The task is set for NaLiCl2 (P4/mmm). At which thickness of a film with (110) faces does its electron affinity come to 0.81 eV, within 0.01 eV? Calculations with r2SCAN in VASP are used to answer this. The crystal structures were relaxed beforehand with PBEsol. This is a different method. Only the settings 5.4, 8.1, 10.7 and 13.4 Å are available for runs.

First, 8.1 Å is tried. It gives 0.88 eV. Too high a value is obtained. One run does not show the direction. A second run is therefore made at 5.4 Å, with 1.00 eV. That step led away from the target. The next run is made at 13.4 Å, giving 0.81 eV. This meets the target: 0.81 eV at 13.4 Å. The total is three runs.